# Crystals of space group R3m with a given estimated Vickers hardness

This entry searches 12 crystals of space group R3m for an estimated Vickers hardness of 3.40 GPa within 0.10 GPa. Each candidate is calculated in turn with PET-MAD-S 1.6 in UPET. For each candidate, the bulk modulus is known from earlier calculations:

| candidate | bulk modulus (GPa) |
|---|---|
| Al2In3Sb3As2 | 50.5 |
| In5As4P | 57.3 |
| Al5As4P | 70.0 |
| Al2Ga2InAs5 | 63.4 |
| AlGa2InSb4 | 46.8 |
| Ga4InAsP4 | 71.6 |
| GaB4N5 | 306.5 |
| Al3In2AsP4 | 70.5 |
| AlIn3Sb3As | 47.9 |
| Ga5As4P | 65.6 |
| AlIn6P7 | 66.8 |
| Al3Ga2As5 | 66.8 |

Among crystals of space group R3m, a higher bulk modulus has mostly gone with a higher estimated Vickers hardness in earlier results. The choice of the next candidate relies on this, within crystals of space group R3m only.

Starting with Al3In2AsP4, the calculated estimated Vickers hardness is 5.64 GPa. Too high: the search moves to a lower bulk modulus, choosing In5As4P (57.3 GPa). The result is 3.72 GPa. This is too high, so a crystal with a lower bulk modulus is next: Al2In3Sb3As2, with 50.5 GPa. It gives 3.74 GPa. With Al2In3Sb3As2, the result moved the wrong way despite its bulk modulus. Other factors play a part, and the search goes on. The next candidate, AlIn3Sb3As, has a lower bulk modulus of 47.9 GPa and gives 3.36 GPa. The search stops here, since this crystal meets the target. Total: four runs.